The effective electron mass of crystals that contain titanium: a search for a set value

We look for an effective electron mass of 3.993 mₑ, within 0.100 mₑ, among 15 crystals that contain titanium. Each candidate is calculated separately. The method is r2SCAN, the program GPAW.

The minimum direct gap of every candidate is known from earlier calculations. Here they are.

<table>
<tr><th>candidate</th><th>structure</th><th>minimum direct gap (eV)</th></tr>
<tr><td>TiCO4</td><td>F-43m</td><td>4.2</td></tr>
<tr><td>ZrHf2TiO8</td><td>I-42m</td><td>4.0</td></tr>
<tr><td>HfTiO4</td><td>C2/m</td><td>3.8</td></tr>
<tr><td>TiSiN2O</td><td>Cc</td><td>2.8</td></tr>
<tr><td>TiSn3Se4S4</td><td>Cm</td><td>0.5</td></tr>
<tr><td>TiTeH2O6</td><td>R-3</td><td>3.0</td></tr>
<tr><td>Ba4Ti5PbO15</td><td>P4/mmm</td><td>2.4</td></tr>
<tr><td>TiNiGe</td><td>half-Heusler</td><td>1.7</td></tr>
<tr><td>Ti2SnPb3O9</td><td>Pmm2</td><td>2.5</td></tr>
<tr><td>BaSrTi2O6</td><td>P4mm</td><td>2.7</td></tr>
<tr><td>TiSiO4</td><td>F-43m</td><td>4.8</td></tr>
<tr><td>Ti2N2O</td><td>Cmc2_1</td><td>2.5</td></tr>
<tr><td>Zr2HfTiO8</td><td>I-42m</td><td>4.0</td></tr>
<tr><td>SrTi2PbO6</td><td>Fm-3m</td><td>2.3</td></tr>
<tr><td>CaTiSO2</td><td>P4/mmm</td><td>1.6</td></tr>
</table>

Among crystals that contain titanium, a larger minimum direct gap mostly goes with a larger effective electron mass. Earlier results show this. It guides our choice.

We start with SrTi2PbO6. The result is 0.656 mₑ. The result is too low. A crystal with a larger minimum direct gap should help. We choose TiCO4, at 4.2 eV, and get 2.627 mₑ. This lies below the target. So we move to a larger minimum direct gap. TiSiO4 has 4.8 eV and gives 3.927 mₑ. It is within the tolerance, so the search ends with this crystal.